The question addressed here is at which biaxial strain in the (110) plane the transverse speed of sound of BaS3 (P-42_1m) reaches 2.565 km/s, within 0.008 km/s, and it is answered by PBEsol calculations in Quantum ESPRESSO 7.5. Calculations are available only at -3, -2, -1 and 0 %, so the answer can be given only in terms of these settings.

The first run, at 0 %, gives 2.505 km/s. With the first run at one end of the range producing a value that was too low, only settings lying on one side were left to examine. Of these, -2 % came next, and the result was 2.616 km/s. A straight line through the last two runs reaches the target at about -1.1 %. The nearest available setting is -1 %, which gives 2.563 km/s. Since this agrees with the target of 2.565 km/s within the tolerance, no further runs are needed.